For KNb4O5F (P4/mmm), the task is to tune the shear strain between [100] and [001] until the mean nearest-neighbour distance is 2.191 Å to within 0.001 Å. The calculations were done with PET-OMat-S in UPET. Only 0, +1.8, +3.6 and +5.4 % are available as settings for the runs, so intermediate values can't be checked directly.

At 0 %, the first calculation comes out at 2.193 Å. That first value was too high, and because it came from the setting at the edge of the range, there's just one direction left to try. +1.8 % came next and gave 2.191 Å. That meets the target: +1.8 % gives 2.191 Å, against 2.191 Å, after two runs.